Screening crystals of space group P4/mmm for a target density

We are looking for a crystal with a density of 18.572 g/cm³, give or take 0.600 g/cm³, among 13 crystals of space group P4/mmm. Each candidate is calculated in turn with HSE06, using the unnamed code. Known values of mean atomic mass for all candidates:

| candidate | mean atomic mass (u) |
|---|---|
| TiCrN2 | 31.97 |
| BaTi2PbS6 | 63.26 |
| CaCuO2 | 33.91 |
| AlInPt6 | 164.04 |
| Ba3ZnP2O | 79.33 |
| GdBi2ClO4 | 84.33 |
| SrSc2TiO6 | 32.14 |
| Pb2SeS | 131.36 |
| KCu4S3 | 48.68 |
| FePd3 | 93.78 |
| AlInIr6 | 161.89 |
| Ba2TiRuO6 | 51.96 |
| FePt3 | 160.27 |

For crystals of space group P4/mmm, earlier data show a higher density mostly accompanying a higher mean atomic mass. That trend informs which candidate comes next.

First up is TiCrN2, which gives 5.828 g/cm³. The value falls short, so we pick FePt3, with a higher mean atomic mass of 160.27 u. Result: 18.183 g/cm³. That matches the target of 18.572 g/cm³. Search closed after two runs.